This entry tracks the search for the pressure that brings the minimum direct gap of K2Se (antifluorite) to 4.100 eV, within 0.020 eV, using G0W0@PBE calculations in VASP 6.6.1. For the structures, we relied on a prior relaxation with PBEsol. The available runs cover 0, 1, 2 and 3 GPa, and nothing in between or beyond.

A first calculation at 0 GPa comes out at 3.927 eV. At the end of the range, the first run gave a value that is too low. That leaves settings on one side only. Next is 2 GPa, which gives 4.261 eV. A straight line through the last two runs reaches the target at about 1.0 GPa. The nearest available setting is 1 GPa, which gives 4.111 eV. This lands within the tolerance around the target of 4.100 eV, so no further runs are needed.